At which pressure does the density of AlGaIn2S6 (P-6m2) come to 4.07 g/cm³, within a tolerance of 0.01 g/cm³? This is established through calculations with PBE using VASP. Results can be obtained at 0, 0.5, 1 and 2 GPa, and at no other settings.

The first run, at 0.5 GPa, gives 4.04 g/cm³. The result so far is too low. The relation that pressure raises the density determines the side on which the search continues, and the calculation at 1 GPa yields 4.07 g/cm³. With this result the target of 4.07 g/cm³ is met within the tolerance, and the search is complete.